Finding the share of Be replaced by Zr that sets the volume per atom of Be (hcp)

The target is a volume per atom of 8.059 Å³ for Be (hcp), with a tolerance of 0.800 Å³. The share of Be replaced by Zr is varied, and each setting is calculated with PBE in VASP. Only the values 0, 16.7, 50, 83.3 and 100 % can be sampled in the calculations.

At 50 %, the first run gives 16.291 Å³. The result is above the target. A single run cannot show the direction, so the next run is at 0 %. It gives 7.916 Å³. The result is within the tolerance, so the search stops. In total we made two runs.